# Solution: choosing among crystals that contain lead by volume per atom

Problem: which of 10 crystals that contain lead has a volume per atom of 12.07 Å³, to within 0.70 Å³? We calculate the volume per atom with PBE in the unnamed code, one candidate at a time. The mean atomic mass is already known for every candidate and is listed below.

```
candidate               mean atomic mass (u)
NbSnPb2O6 (Pmm2)                       72.20
MgPb2Te2Se (P-3m1)                    128.81
SrCaTi4Pb2O12 (I4/mmm)                 46.28
CaTi2PbTeO5 (Amm2)                     55.06
Zr2Pb3Se7 (I4/mmm)                    113.07
PbBi (C2/m)                           208.09
LaNi2SiPb (I4mm)                       98.32
SrZrTiPbO6 (I-4)                       52.99
Ti2Pb2P3Cl3 (P-6m2)                    70.94
SnPb4Te2Se3 (R3m)                     143.96
```

In earlier work on crystals that contain lead, crystals with a higher mean atomic mass mostly had a larger volume per atom. We rely on this trend, within crystals that contain lead, to pick the next candidate. Our first candidate, CaTi2PbTeO5, gives 17.62 Å³. The value exceeds the target. Next is SrCaTi4Pb2O12, with a lower mean atomic mass, namely 46.28 u. The calculation gives 12.22 Å³. That makes it the crystal we set out to find.